Among 12 crystals that contain fluorine, we looked for one with a band gap of 3.679 eV, within 0.200 eV. The band gap was calculated with PBEsol in GPAW, candidate by candidate.

Each candidate had a formation energy from previous calculations. These values are listed below.

| candidate | formation energy (eV/atom) |
|---|---|
| TiInF4 (P-43m) | -2.4823 |
| In4N3F3 (C2) | -0.8975 |
| RbKZn2F6 (P4/mmm) | -2.5425 |
| Cs3RbAg2Bi2F12 (P-4m2) | -2.2526 |
| Cs2HF (R-3m) | -1.4247 |
| MgZnF4 (Cmmm) | -2.9035 |
| GeSn3F8 (C2) | -2.1986 |
| Cs2NaScF6 (Fm-3m) | -3.3271 |
| Rb2ScInF6 (Fm-3m) | -3.0111 |
| TiCdH3F3 (Pmmm) | -1.4116 |
| TlH2F (P4/mmm) | -0.3160 |
| NaAgF3 (cubic perovskite) | -1.6553 |

For crystals that contain fluorine, earlier data linked formation energy and band gap. A higher formation energy mostly came with a smaller band gap. That guided which candidate we tried.

TiInF4 was calculated first. The band gap was 0.000 eV.

The value fell short, so we moved to a lower formation energy. Cs2NaScF6, at -3.3271 eV/atom, gave 7.009 eV.

Fitting a straight line to the last two results gave a formation energy of about -2.9257 eV/atom. The next run was on MgZnF4, with -2.9035 eV/atom. The value was 4.795 eV.

A straight line through the last two results put the target at a formation energy of about -2.6900 eV/atom. Of the crystals left, RbKZn2F6 came nearest, with -2.5425 eV/atom. It gave 3.658 eV.

That was within the tolerance, so this crystal was the one sought. No more crystals were tried.